For ZnGeSeC (I2_12_12_1), we look for the biaxial strain in the (100) plane that gives a density of 5.609 g/cm³ within 0.010 g/cm³, using PBEsol calculations in SIESTA 5.4.2. We restrict the calculations to the settings 0, +1.5, +3 and +4.5 %, since the setup admits no others.

Starting at +4.5 %, we find 5.459 g/cm³. So far the value is too low. We know that stretching a crystal usually lowers its density. The next run therefore uses +3 % and returns 5.516 g/cm³. The last two runs define a line that meets the target at roughly +0.6 %. We take the nearest setting, 0 %, and get 5.638 g/cm³. Since the results at 0 % and +3 % bracket the target, we choose +1.5 %, which lies in between, and obtain 5.573 g/cm³. Between the adjacent settings 0 % and +1.5 % the result passes the target of 5.609 g/cm³, but neither value is close enough. The best available is 0 %, which gives 5.638 g/cm³. A linear estimate puts the target at about +0.7 %.